Aim: find the biaxial strain in the (0001) plane at which Y2ScInN4 (R3m) has a minimum direct gap of 0.94 eV (tolerance 0.02 eV). Method: LDA, run in Quantum ESPRESSO 7.5. All crystal structures had first been relaxed with PBEsol. The available settings are -4.5, -3, -1.5 and 0 %. No runs are possible between or beyond them.

Run 1, at 0 %, gives 1.41 eV. An end setting was used first and its value is too high. Only one side is left to search, and -3 % comes next, with 1.12 eV. From a linear estimate the target lies at about -4.9 %. The run at -4.5 %, as near as is available, gives 0.95 eV. Inside the tolerance, so search finished. Total: three runs.

All runs described above are listed below in the order in which they were made.

| strain (%) | minimum direct gap (eV) |
|---|---|
| 0 | 1.41 |
| -3 | 1.12 |
| -4.5 | 0.95 |